At what biaxial strain in the (001) plane does the density of ZrTiO4 (I-4m2) come to 4.451 g/cm³, within 0.006 g/cm³? Calculations with LDA in VASP will settle this. We should keep in mind that runs can only be made at the following settings: -1, 0, +1 and +2 %.

At 0 %, the starting point, the result is 4.493 g/cm³. The value so far is too high. Since stretching a crystal usually lowers its density, the next setting should lie on the side this indicates, and so we take +1 %, which gives 4.464 g/cm³. We are closer, though not yet there. Continuing to +2 %, we find 4.432 g/cm³. Between the neighbouring settings +1 % and +2 % the result passes the target of 4.451 g/cm³, yet neither run falls within the tolerance. The best we have is +1 %, which gives 4.464 g/cm³. If we interpolate linearly, the target corresponds to about +1.4 %.